**Matching a wanted change in volume per atom among tellurium-doped crystals that contain nitrogen**

Using PBEsol in the unnamed plane-wave code, we calculate the change in volume per atom of 13 tellurium-doped crystals that contain nitrogen one by one until one reaches 3.27 % within 0.10 %.

Earlier calculations have already provided the distance to the site's neighbours of every candidate:

```
candidate	crystal structure	defect	mean distance to neighbours (Å)
Ge3N4	P6_3/m	Te-doped, cell of 28 atoms	2.104
Al4Ga2P3N3	P3m1	Te-doped, cell of 48 atoms	2.555
GaN	wurtzite	Te-doped, cell of 36 atoms	2.246
Hf3N4	I-43d	Te-doped, cell of 56 atoms	2.373
Ga2PN	P3m1	Te-doped, cell of 36 atoms	2.543
Si3N4	P31c	Te-doped, cell of 28 atoms	2.064
Al5GaAs3N3	P3m1	Te-doped, cell of 48 atoms	2.587
PtN2	Pa-3	Te-doped, cell of 24 atoms	2.242
Th2BrN2Cl	P2_1/m	Te-doped, cell of 24 atoms	3.564
AlN	zinc blende	Te-doped, cell of 54 atoms	2.190
AgCSN	C2/c	Te-doped, cell of 32 atoms	2.027
In8As5N3	I-4m2	Te-doped, cell of 32 atoms	2.774
In3AsPN	P3m1	Te-doped, cell of 54 atoms	2.787
```

Earlier results show that for tellurium-doped crystals that contain nitrogen the distance to the site's neighbours and the change in volume per atom mostly move in opposite directions: a larger distance to the site's neighbours, a smaller change in volume per atom. The choice follows this rule.

Run 1, Te-doped In3AsPN: 1.13 %.

This is too low, so next is a crystal with a smaller distance to the site's neighbours: Te-doped Ge3N4, with 2.104 Å. It gives 1.18 %.

Below target. The next candidate, Te-doped AgCSN, has a smaller distance to the site's neighbours of 2.027 Å and gives 3.32 %.

This crystal fits the target within tolerance, so the search stops here.